## The strain along [100] under uniaxial stress at which Si2GeSnO8 (Immm) reaches a chosen transverse strain

For Si2GeSnO8 (Immm), the aim was to find the strain along [100] under uniaxial stress at which the transverse strain reaches 0.551 %, to within 0.060 %. The calculations were made with CHGNet 0.3.0 in the chgnet package. Only the settings -2, -1, +1 and +2 % can be run, and no values in between.

I began at -1 %, which gave 0.380 %.
It is known that a crystal that is stretched in one direction usually shrinks across it. As the value was too low, the next run used -2 %, and the result was 0.692 %.
Neither -2 % nor -1 % gives a result within the tolerance, although these two settings are neighbours and their results lie on either side of 0.551 %. Of the two, -2 % comes closest with 0.692 %. Interpolating linearly between them would put 0.551 % at about -1.5 %.